### Search over pressure for a set lattice parameter c in Ba2TiNbO6 (P4/mmm)

This entry looks for the pressure at which Ba2TiNbO6 (P4/mmm) has a lattice parameter c of 7.95 Å, within 0.01 Å. The runs use PBEsol in Quantum ESPRESSO. Calculations can be run at 0, 2.5, 5, 7.5 and 10 GPa and at no other settings.

Starting at 0 GPa gives a value of 8.06 Å.
The last result was too high. The choice of the next setting follows from the fact that pressure usually shortens the lattice parameters. That setting is 2.5 GPa. It yields 8.02 Å.
By a straight line through the last two results, the target lies at about 6.9 GPa. 7.5 GPa is the nearest setting that can be used. It gives 7.95 Å.
This is within the tolerance of the target. The search ends.